The goal is the biaxial strain in the (0001) plane that brings the mean nearest-neighbour distance of BiOF (R-3m) to 2.356 Å, with a tolerance of 0.001 Å. The runs use PBEsol in VASP. We can run calculations only at -3.6, -2.4, -1.2 and 0 %.

Starting at 0 %, the calculation gives 2.330 Å. The first run uses a setting at the end of the available range and gives a value that is too low. Only settings on one side remain, so the next run uses -1.2 %, which gives 2.338 Å.

A straight line through the two latest results meets the target near -3.9 %, so the next run uses -3.6 % and returns 2.356 Å. With the result inside the tolerance around the target of 2.356 Å, the search finishes after three runs.